The search looks among 8 crystals with the Heusler structure that contain tin for one with a minimum optical phonon frequency of 151.11 cm⁻¹, within 3.00 cm⁻¹. Each candidate is calculated in turn with LDA in VASP 6.6.1. The following table shows the volume per atom for each candidate, taken from earlier calculations.

| candidate | volume per atom (Å³) |
|---|---|
| Ni2AuSn | 13.877 |
| Ni2AgSn | 13.711 |
| Ni2CuSn | 12.465 |
| LiPd2Sn | 14.891 |
| CuAu2Sn | 16.869 |
| Li2AgSn | 15.673 |
| TiCo2Sn | 13.102 |
| CuPd2Sn | 14.746 |

In crystals with the Heusler structure that contain tin, the volume per atom and the minimum optical phonon frequency mostly move in opposite directions, as earlier results show. Those with a larger volume per atom thus tend to have a lower minimum optical phonon frequency. This guided the search. Ni2CuSn is calculated first. Its minimum optical phonon frequency comes out as 164.79 cm⁻¹. The result is too high. The next crystal, TiCo2Sn, has a larger volume per atom of 13.102 Å³. It yields 174.60 cm⁻¹. Contrary to the rule of thumb, TiCo2Sn gives a result further from the target. The volume per atom does not account for everything. The search continues. Since the value exceeds the target, the next candidate was chosen with a larger volume per atom. This is Ni2AuSn, at 13.877 Å³, and the result was 139.59 cm⁻¹. The last two results define a straight line. It reaches the target near a volume per atom of 13.622 Å³. Ni2AgSn, with 13.711 Å³, is closest. It yields 153.16 cm⁻¹. This crystal is the one sought. The search needed four runs in total.